### Worked example: choosing from crystals of space group P4/mmm by mean nearest-neighbour distance

The task is to find, among 11 crystals of space group P4/mmm, a crystal whose mean nearest-neighbour distance is 2.158 Å within 0.050 Å. Each candidate is calculated in turn with r2SCAN, using VASP 6.6.1. For every candidate the mean atomic mass is known beforehand, as listed here.

| candidate | mean atomic mass (u) |
|---|---|
| Al5Ag3 | 57.3 |
| Ba2TaFeO6 | 60.7 |
| Na2TaNbO6 | 41.6 |
| Ca2MgSbN | 48.0 |
| CrSeO6 | 28.4 |
| CuPtS2 | 80.7 |
| CsCdI2Br | 115.8 |
| CrMoO6 | 30.5 |
| RhIr | 147.6 |
| InSnTe2 | 122.2 |
| LiGa2Pd | 63.2 |

In earlier results for crystals of space group P4/mmm, those with a higher mean atomic mass have mostly had a larger mean nearest-neighbour distance, so we choose candidates with this in mind. We begin with Al5Ag3, and its mean nearest-neighbour distance is found to be 2.858 Å. Since the value is too high, we choose CrMoO6, with a lower mean atomic mass of 30.5 u, and obtain 1.833 Å. A straight line through the last two results puts the target at a mean atomic mass of about 39.0 u. Of the candidates left, Na2TaNbO6 (41.6 u) comes nearest, and it gives 2.142 Å. So this is the crystal we were seeking, and no further candidates need be examined.